**A crystal of specified elastic constant C12 from crystals of two elements**

The 12 crystals of two elements are searched for an elastic constant C12 of 49 GPa, within 1 GPa, by calculating one candidate at a time with PBE+D3 in GPAW.

Values of mean nearest-neighbour distance for the candidates, taken from earlier calculations:

| candidate | mean nearest-neighbour distance (Å) |
|---|---|
| Mg2Ge (antifluorite) | 2.7451 |
| InSb (wurtzite) | 2.8349 |
| ZnS (wurtzite) | 2.3302 |
| GaSb (wurtzite) | 2.6672 |
| CaHg (CsCl type) | 3.2522 |
| LiPb (CsCl type) | 3.0474 |
| GaP (zinc blende) | 2.3867 |
| AlAs (wurtzite) | 2.4668 |
| ZnAg (CsCl type) | 2.7295 |
| LaSn3 (Cu3Au type) | 3.3685 |
| CdSe (zinc blende) | 2.6417 |
| AlSb (wurtzite) | 2.6744 |

The choice is guided by earlier results for crystals of two elements: where the mean nearest-neighbour distance is larger, the elastic constant C12 is mostly lower.

1. The search starts with ZnS, whose elastic constant C12 comes out as 61 GPa.
2. To bring the value down, AlAs with a larger mean nearest-neighbour distance (2.4668 Å) is calculated next: 49 GPa.

The value falls inside the tolerance, so the search stops with this crystal.